Share of P replaced by N as a control on the Young's modulus of TaNbP2 (C2)

At which share of P replaced by N does the Young's modulus of TaNbP2 (C2) come to 531.36 GPa, within 10.00 GPa? We answer this with PET-OMat-S calculations in UPET. Runs are available at 33.3, 66.7, 83.3 and 100 % and at no other setting.

The search begins at 33.3 %, which gives 280.09 GPa. Because the first run sits at an extreme setting and falls short of the target, every remaining candidate lies on one side of it. The next run uses 66.7 % and yields 321.63 GPa. The change points the right way but falls short. We go on to 83.3 % and obtain 421.08 GPa. The step helps but not enough. A run further on, at 100 %, returns 530.51 GPa. That meets the target of 531.36 GPa within the tolerance, and the search stops after four runs.